# Crystals of space group Pmmm screened for a given maximum zone-centre phonon frequency without LO shift

We searched 11 crystals of space group Pmmm for one with a maximum zone-centre phonon frequency without LO shift of 178.7 cm⁻¹, within 5.0 cm⁻¹, calculating the maximum zone-centre phonon frequency without LO shift of each candidate in turn with MACE-MPA-0 in MACE 0.3.16. The table below gives the mean atomic mass of every candidate, which was known beforehand.

| candidate | mean atomic mass (u) |
|---|---|
| FeCoNiPd | 69.97 |
| Fe3NiSi8 | 37.58 |
| CaCuTeO | 61.81 |
| Mn2PdPt | 102.84 |
| FeCoPt2 | 126.23 |
| Ta2CuAu | 155.60 |
| TiAlCoPt | 82.22 |
| Co3Pd3Mo2 | 85.99 |
| Co3Cu | 60.09 |
| Fe6Co5Ni | 57.37 |
| Al6Cu5Ag | 48.96 |

Among crystals of space group Pmmm, earlier results indicated that the maximum zone-centre phonon frequency without LO shift was mostly lower where the mean atomic mass was higher. The search was guided by this.

First, FeCoPt2 was calculated, giving a maximum zone-centre phonon frequency without LO shift of 207.2 cm⁻¹. Because the last result was too high, Ta2CuAu, with a higher mean atomic mass of 155.60 u, was calculated next and gave 178.2 cm⁻¹. This crystal met the requirement, and no further candidates were checked.